Setting share of Si replaced by Ge to reach a chosen density in Ca3SiO (Imma)

This brief records a search for the share of Si replaced by Ge that brings the density of Ca3SiO (Imma) to 2.856 g/cm³, to within 0.040 g/cm³, using PBEsol as implemented in VASP 6.6.1. Calculations are available only at the following settings: 0, 25, 50, 75 and 100 %.

A first calculation is made at 0 %, with the result 2.683 g/cm³.

An extreme setting was used for the first run, and the resulting value fell short of the target. The remaining settings all lie on one side of it. Of these, 25 % came next and gave 2.858 g/cm³.

The target is thereby reached within the tolerance, which ends the search after a total of two runs.

Interpolation between the calculated points gives about 24.7 % for a value of exactly 2.856 g/cm³.